## A screen of crystals that contain nitrogen for a chosen density

To find a crystal with a density of 10.71 g/cm³ (tolerance 0.30 g/cm³) among 14 crystals that contain nitrogen, we calculated candidates individually with SevenNet-l3i5 in SevenNet. The mean atomic mass of each candidate is already known and listed below.

```
candidate     structure  mean atomic mass (u)
HfTi2CN2          P-3m1                  52.4
HfN         zinc blende                  96.2
Y4AlGaN6             Cm                  44.7
Y2GaN3             P3m1                  48.3
GaIn2SbN2          P3m1                  74.9
Hf3SiGe2N8         C2/m                  58.6
Sc2InN3           I-4m2                  41.1
YInN2              R-3m                  57.9
NbCr2WN2         P4/nmm                  68.1
ZrTiN            P4/nmm                  51.0
Hf3CrN4           Pm-3m                  80.4
Si2N2O           Cmc2_1                  20.0
AlIn2B3N6          P31m                  31.1
HfTi3CN3           P4mm                  47.0
```

For crystals that contain nitrogen, earlier results indicate that the density is mostly higher where the mean atomic mass is higher. This served as a guide in the search. Starting with Hf3SiGe2N8, we obtain a density of 8.41 g/cm³. The result falls short of the target. Moving to a higher mean atomic mass, we calculated GaIn2SbN2 (74.9 u) and obtained 6.46 g/cm³. Against the expected trend, GaIn2SbN2 moved the result further from the target. Since the mean atomic mass does not account for everything, we continued. Next, HfN was chosen for its higher mean atomic mass of 96.2 u, since the previous value was too low. It yields 10.81 g/cm³. Since its value matches the target of 10.71 g/cm³ within the tolerance, this crystal is the one that was looked for.